### Worked solution: matching the Fermi velocity of NiAs (NiAs type) by choice of pressure

The task is to find the pressure that brings the Fermi velocity of NiAs (NiAs type) to 5.486 ×10⁵ m/s within 0.040 ×10⁵ m/s. I use revPBE in Elk 10.4.9 for each run. I took the crystal structures from earlier relaxations with PBE. Only the following settings can be computed: 0, 2.5, 5 and 10 GPa.

Starting at 0 GPa, I get 5.227 ×10⁵ m/s. I began with the setting at the end of the range. The value there is too low, so the remaining candidates all lie on one side, and I continue with 2.5 GPa, which gives 5.306 ×10⁵ m/s. I draw a straight line through the last two results. It meets the target near 8.2 GPa, so I run at 10 GPa, the closest setting, and get 5.592 ×10⁵ m/s. A straight line through the last two runs reaches the target at about 7.2 GPa. The nearest available setting is 5 GPa, which gives 5.392 ×10⁵ m/s. The results for 5 GPa and 10 GPa lie on either side of the target of 5.486 ×10⁵ m/s, and there is no setting between them. Neither is within the tolerance. The closer one is 5 GPa, with 5.392 ×10⁵ m/s. By linear interpolation the target corresponds to about 7.3 GPa.